## Si4GeSn3 (Cm): finding the right strain along [100] under uniaxial stress for a target density

Task: tune the strain along [100] under uniaxial stress until Si4GeSn3 (Cm) has a density of 4.391 g/cm³, within 0.004 g/cm³. All runs are PBEsol in VASP. The available settings are limited to -2, -1, 0, +1 and +2 %, and the answer must be sought among these.

At 0 % the first run comes out at 4.436 g/cm³. The value so far is too high. Since stretching a crystal usually lowers its density, the next run uses +2 %, which gives 4.393 g/cm³. This falls within the tolerance of the target, and the search ends after two runs.